From a set of 9 arsenic-doped crystals, a crystal with a maximum gap near the Fermi level of 0.428 eV is sought, with a tolerance of 0.020 eV. The maximum gap near the Fermi level is computed for one candidate at a time using PBE+D3(BJ) in the unnamed plane-wave code.

For all candidates, the distance to the site's neighbours has already been calculated. The values are collected below.

| candidate | crystal structure | defect | mean distance to neighbours (Å) |
|---|---|---|---|
| BiSbTeSe2 | R3m | As-doped, cell of 35 atoms | 2.741 |
| Mo4TeSe4S3 | Cm | As-doped, cell of 24 atoms | 2.509 |
| Ga3In3Te4Se2 | Cm | As-doped, cell of 36 atoms | 2.565 |
| SnSeS | P3m1 | As-doped, cell of 27 atoms | 2.729 |
| WMo3Se3S5 | Pm | As-doped, cell of 24 atoms | 2.535 |
| SiSeS | Pban | As-doped, cell of 48 atoms | 2.356 |
| InSbTe2S | R3m | As-doped, cell of 35 atoms | 2.914 |
| ScSbTeSe2 | R3m | As-doped, cell of 35 atoms | 2.634 |
| W4SeS7 | P3m1 | As-doped, cell of 48 atoms | 2.554 |

Previous calculations on arsenic-doped crystals show a tendency for the maximum gap near the Fermi level to be smaller when the distance to the site's neighbours is larger. This tendency informs the choice of the next candidate.

As-doped Ga3In3Te4Se2 is taken as the first candidate. The calculated maximum gap near the Fermi level is 0.213 eV. This is too low, so a crystal with a smaller distance to the site's neighbours is chosen next: As-doped SiSeS, with a distance to the site's neighbours of 2.356 Å. It gives 0.941 eV. The straight line through the two latest results reaches the target at a distance to the site's neighbours near 2.503 Å. As-doped Mo4TeSe4S3, whose distance to the site's neighbours of 2.509 Å is the closest among those left, gives 0.420 eV. This crystal is therefore the one sought, and the search ends after three runs.